## Finding the share of Te replaced by Se at which GaHgSbTe (R3m) reaches a target lattice parameter a

To find the share of Te replaced by Se that gives GaHgSbTe (R3m) a lattice parameter a of 4.4446 Å (within 0.0010 Å), I ran a series of r2SCAN calculations in the unnamed plane-wave code. Runs can be set up at 0, 6.25, 12.5 and 25 %, but not at any setting other than these.

Starting at 0 %, the calculation gives 4.4528 Å. At an end of the range, the first value was too high. There is nothing further out to try, so the search steps inward to 12.5 %, where the value is 4.4407 Å. Fitting a straight line to the last two runs gives roughly 8.5 %. Taking the nearest available setting, 6.25 %, the result is 4.4450 Å. That falls within the tolerance around the target, which ends the search.